Which of 10 crystals that contain indium has a transverse speed of sound of 1.95 km/s, to within 0.07 km/s? Each candidate is calculated in turn with PET-MAD-S 1.6 in UPET.

The candidates are listed below with their mean atomic mass, which is already known.

| candidate | structure | mean atomic mass (u) |
|---|---|---|
| ScInN2 | P-4m2 | 47 |
| In3AgSb2Te2 | P-4m2 | 119 |
| In2BiAs | P-4m2 | 128 |
| GaInS3 | R3c | 56 |
| In5Sb4As | R3m | 114 |
| InBAsP | P-4m2 | 58 |
| GaIn2BiSb2 | Cm | 125 |
| Sc2In2P3F3 | C2 | 47 |
| Al3GaIn2P6 | Cm | 47 |
| GaInN2 | P3m1 | 53 |

In earlier results for crystals that contain indium, those with a higher mean atomic mass have mostly had a lower transverse speed of sound. This trend, which holds for crystals that contain indium, is used to guide the choice.

1. ScInN2 is tried first and gives 3.09 km/s.
2. Since this lies above the target, the next candidate is In5Sb4As, with a higher mean atomic mass of 114 u. It gives 1.97 km/s.

This is the crystal that matches 1.95 km/s, so the search finishes here.